The question is which of 8 crystals of four elements has a mean nearest-neighbour distance of 2.870 Å, to within 0.050 Å. The mean nearest-neighbour distance is calculated for one candidate at a time with VASP at the LAK level. For each candidate, the mean atomic mass is available beforehand, as shown below.

```
candidate     structure  mean atomic mass (u)
La2ScTiO6         Fm-3m                 46.66
SnPbSO2          P4/mmm                 77.99
ScAl2Ga3N6         P31m                 32.68
NaPCO               R3m                 20.49
CuCSN            P6_3mc                 30.41
AlWCN              P3m1                 59.21
Cs4SnPb3Br12      Im-3m                111.54
Cs2NaSbCl6        Fm-3m                 62.33
```

The choice is guided by earlier results for crystals of four elements, in which the mean nearest-neighbour distance is mostly larger where the mean atomic mass is higher. First in line is CuCSN, with a calculated mean nearest-neighbour distance of 1.480 Å. To raise the result, a candidate with a higher mean atomic mass is needed, and Cs4SnPb3Br12 (111.54 u) is calculated next, giving 3.214 Å. As the result exceeds the target, the next candidate should have a lower mean atomic mass. Cs2NaSbCl6, with 62.33 u, yields 2.894 Å. As the value lies within the tolerance of the target, this crystal is the one sought, found after three runs.